The goal is the pressure that brings the volume per atom of FeRuBi2O6 (C2/m) to 12.427 Å³, within 0.020 Å³. We calculate with r2SCAN in VASP 6.6.1. For this question, the data set offers runs at 0, 1.5, 3 and 4.5 GPa and nowhere else.

A first run at 0 GPa returns 12.697 Å³. The value so far is too high. Since pressure lowers the volume per atom, the search moves to 3 GPa, which gives 12.426 Å³. That matches the target of 12.427 Å³ within the tolerance, and the search ends after two runs.